# Volume per atom of crystals that contain indium: locating a target value

Search among 13 crystals that contain indium for a volume per atom of 10.544 Å³, within 0.800 Å³. Each candidate is calculated separately with LDA, using CP2K.

The table below gives the known mean atomic mass of each candidate.

| candidate | mean atomic mass (u) |
|---|---|
| AlGa3In2N6 (Cm) | 46 |
| AlIn3P4 (Pmmm) | 62 |
| InSb (zinc blende) | 118 |
| AlGa3In2AsP5 (P1) | 58 |
| In4SbAs2P (R3m) | 95 |
| GaIn2Sb3 (P3m1) | 111 |
| GaIn2Sb2As (I-4m2) | 103 |
| Ga4InSb5 (R3m) | 100 |
| In4TeSeS2 (P3m1) | 91 |
| GaInCu2Se4 (I-42m) | 78 |
| MnInF4 (P-43m) | 41 |
| GaInB2N4 (Pm) | 33 |
| Sc2GaInN4 (C2) | 41 |

Within crystals that contain indium, earlier results show that candidates with a higher mean atomic mass mostly have a larger volume per atom. The next candidate is chosen accordingly.

For Ga4InSb5, the first candidate, the calculated volume per atom is 28.982 Å³. Too high, so a lower mean atomic mass is chosen: GaInB2N4, at 33 u. Result: 10.318 Å³. The result is within the tolerance, so this is the crystal that was looked for.